At which number of layers does the ionisation energy of WMoO4 (Cm) come to 6.539 eV, within 0.020 eV? Calculations with r2SCAN+D3(BJ) in the unnamed code are used to answer this. The available settings were limited to 1, 2, 3 and 5 layers.

A first run is made at 3 layers and gives 6.474 eV. This is too low, and one run does not show which way to go, so a second run is made at 5 layers. It gives 6.425 eV. That step was in the wrong direction. On the other side, at 2 layers, the result is 6.545 eV. This is within the tolerance, and the search ends after three runs.

In the table below, the runs described so far are listed in the order in which they were carried out.

| layers | ionisation energy (eV) |
|---|---|
| 3 | 6.474 |
| 5 | 6.425 |
| 2 | 6.545 |